For TaMo3Se2S6 (Pm), the biaxial strain in the (001) plane is varied until the mean nearest-neighbour distance reaches 2.4448 Å, within 0.0010 Å. Each value comes from PBE+D3(BJ) in the unnamed plane-wave code. Only the settings -2, -1, 0, +1 and +2 % are available for runs.

The first run, at 0 %, gives 2.4321 Å.

Stretching a crystal usually moves its atoms apart. With the value so far too low, the search continues at +2 %, which yields 2.4454 Å.

This meets the target of 2.4448 Å within tolerance, and the search ends after two runs in total.

An interpolation between the runs puts the exact value of 2.4448 Å at about +1.91 %.